To find the biaxial strain in the (0001) plane at which the maximum zone-centre phonon frequency without LO shift of Ge3N4 (P31c) comes to 894 cm⁻¹, give or take 2 cm⁻¹, I did a series of PBEsol runs in the unnamed code. Runs are possible at -2.4, -1.6, -0.8 and 0 % and at no other settings.

At -0.8 % the result is 884 cm⁻¹. Too low so far. With only one point the direction is unclear, so the second run is at 0 %, giving 876 cm⁻¹. By a straight line through the two latest results the target lies at about -1.80 %. At -1.6 %, the closest available, I get 893 cm⁻¹. That is within the tolerance, so the search ends here.